### Selecting one of the crystals that contain tin by its density

Among 14 crystals that contain tin, I searched for one whose density equals 6.7 g/cm³ to within 0.1 g/cm³, using PET-OMAD-S calculations in UPET, one candidate at a time.

The mean atomic mass of each candidate is already known and is listed in the following table.

| candidate | mean atomic mass (u) |
|---|---|
| Zn2Sn2TeSe3 (P4/mmm) | 92 |
| ZrTiSn2O6 (P4/mmm) | 47 |
| BaCaZrSnO6 (F-43m) | 48 |
| Ti2SnPbO6 (P4mm) | 52 |
| ZnSnAs2 (I-42d) | 83 |
| Li2HgSn (F-43m) | 83 |
| AlSn (WC type) | 73 |
| SnPb3Te2Se2 (Cm) | 144 |
| ZnSnO3 (R-3) | 46 |
| AgSn (P3m1) | 113 |
| Si6SnC (P-42m) | 37 |
| Sn3Te2S (I4/mmm) | 107 |
| GeSnPb2 (Pmm2) | 151 |
| TiSnO4 (I4_1md) | 38 |

For crystals that contain tin, earlier calculations show that the density mostly rises with the mean atomic mass: a higher mean atomic mass usually comes with a higher density. This guided my choice. For the first candidate, Si6SnC, the calculation gives 3.4 g/cm³. Because this is too low, I picked SnPb3Te2Se2 next, with a higher mean atomic mass (144 u). The calculation yields 7.8 g/cm³. Linearly, the last two results suggest a mean atomic mass of roughly 117 u. The nearest remaining candidate, AgSn (113 u), gives 8.8 g/cm³. The result for AgSn moved away from the target, contrary to the rule of thumb, so the mean atomic mass is clearly not the only factor. I continued the search from here. Since the result exceeds the target, the next candidate has a lower mean atomic mass. I took Ti2SnPbO6 (52 u) and obtained 6.7 g/cm³. That is within the tolerance of the target, and I stopped the search at this crystal.